Which of 14 crystals of space group Pm has a density of 8.665 g/cm³, within 0.200 g/cm³, is examined here with optB88-vdW in CP2K, the density being calculated for one candidate at a time. Each candidate's mean atomic mass, already known, is given in the table below.

| candidate | mean atomic mass (u) |
|---|---|
| PtSn3Se3S5 | 79.0 |
| Hf2WMoSe3S5 | 86.2 |
| ZrNb2RuSi4 | 61.3 |
| W2Mo2Si5Ge3 | 76.5 |
| SiGe3SnPbN8 | 48.9 |
| HfSn3Se3S5 | 77.7 |
| HfSn3SeS7 | 69.8 |
| ReWMo2P4I4 | 99.5 |
| AlGa3SbAs2P | 67.3 |
| Ta3WTe7Se | 141.6 |
| GeSn5N8 | 55.6 |
| Pb4TeSeS2 | 137.4 |
| Zr3TaSi2Ge2 | 82.0 |
| HfSn3Se4S4 | 81.6 |

Among crystals of space group Pm, a higher mean atomic mass has been found in earlier results to go mostly with a higher density, and the selection was guided accordingly.

The first crystal examined is AlGa3SbAs2P, and its density is 4.562 g/cm³. The value is too low, and Ta3WTe7Se, having a higher mean atomic mass of 141.6 u, is therefore examined. It gives 8.646 g/cm³. The target of 8.665 g/cm³ is reached within the tolerance, and the search was completed after two runs with this crystal.